At which biaxial strain in the (0001) plane does the maximum zone-centre phonon frequency without LO shift of Cd2HgS3 (P3m1) come to 272.09 cm⁻¹, within 0.50 cm⁻¹? Calculations with PBE in VASP 6.6.1 are used to answer this. No runs can be made at settings other than -1, 0, +1 and +2 %.

A first run at 0 % yields 276.02 cm⁻¹.

Too high so far. To find out which way to go, a second run is made at +1 %, with the result 272.37 cm⁻¹.

This run is within the tolerance. No further settings are tried.